# Density of HfTi2NbSi4 (Pmmm) as a function of biaxial strain in the (100) plane

Target: a density of 6.383 g/cm³ (within 0.007 g/cm³) for HfTi2NbSi4 (Pmmm). The biaxial strain in the (100) plane is varied and each setting is calculated with MACE-MPA-0 in MACE. The entries for this crystal cover -0.75, 0, +0.75 and +1.5 % and no other settings.

First run: 0 %, giving 6.338 g/cm³. The last result is too low. As stretching a crystal usually lowers its density, the next candidate is −0.75 %, whose run gives 6.386 g/cm³. This value is close enough to 6.383 g/cm³, so no further runs are needed. Total: two runs.